### Band gap of ZnCdSnO4 (Pmma) as a function of strain along [001] under uniaxial stress

The aim here is to find the strain along [001] under uniaxial stress at which ZnCdSnO4 (Pmma) has a band gap of 0.528 eV, give or take 0.007 eV. Each run uses PBEsol in VASP. For this, the options are -3, -2, -1 and 0 %, with nothing outside that list.

The search opens with a run at 0 %. The result is 0.476 eV. Run one used an extreme setting, and its value was too low. That leaves settings on one side only, and −1 % comes next, giving 0.525 eV. This is close enough to 0.528 eV, and the search ends.